**Strain along [11-20] under uniaxial stress as a handle on the mean nearest-neighbour distance of CaMg2Bi2 (P-3m1)**

Using PBEsol in Quantum ESPRESSO, we vary the strain along [11-20] under uniaxial stress for CaMg2Bi2 (P-3m1) until its mean nearest-neighbour distance comes to 2.973 Å, within 0.002 Å. We can run the calculations at -4.5, -3, -1.5 and 0 %, and at no other settings.

Starting at 0 %, we get 2.988 Å. Because stretching a crystal usually moves its atoms apart, a value that is too high calls for -1.5 % next. This run gives 2.972 Å. That is close enough to the target of 2.973 Å, and the search stops.